## Finding the pressure that gives Sr2MgNb2PbO9 (P-3m1) a chosen density

The density of Sr2MgNb2PbO9 (P-3m1) should come to 6.30 g/cm³, within 0.04 g/cm³. The question is which pressure achieves this. Runs with PET-OMat-S in UPET 0.3.1 are used to find out. The search is limited to 0, 5, 10, 15 and 20 GPa. Runs cannot be made at any other setting.

A first calculation at 0 GPa gives 6.07 g/cm³. So far the result is too low. Since pressure raises the density, the search moves to 5 GPa. That run gives 6.28 g/cm³. The result meets the target of 6.30 g/cm³ within the tolerance. The search stops after two runs.